The Debye temperature of crystals that contain phosphorus: locating a crystal with a wanted value

Among 11 crystals that contain phosphorus, the one with a Debye temperature of 407.8 K is to be found, to within 6.0 K. The candidates are calculated one at a time in SevenNet with SevenNet-0.

Each candidate has a known mean atomic mass, and these values are listed in the following table.

```
candidate          mean atomic mass (u)
In2AsP (P-4m2)                     83.9
Zn2PBr (P-6m2)                     60.4
CdGeP2 (I-42d)                     61.7
AlIn2AsP2 (P3m1)                   65.6
Al3BAs2P2 (Pm)                     37.9
Ga2CuPSe2 (I-4m2)                  65.3
Al3GaSbAs2P (Pm)                   56.7
In2SbP (R3m)                       95.6
Al7Sb2P5 (R3m)                     41.9
In3As2P (Imm2)                     87.5
In2PTe (R-3m)                      97.1
```

Earlier results for crystals that contain phosphorus show that those with a higher mean atomic mass mostly have a lower Debye temperature. This is used to guide the choice of the next candidate.

To begin with, the Debye temperature of CdGeP2 is calculated. It is 253.0 K. The result lies below the target. For this reason Al7Sb2P5 is taken next, as its mean atomic mass is lower (41.9 u). A value of 354.9 K is obtained. The value is too low. The next candidate is therefore Al3BAs2P2, whose mean atomic mass of 37.9 u is lower, and 404.0 K is found for it. The target, 407.8 K, is met within the tolerance, so the search ends with this crystal after three runs.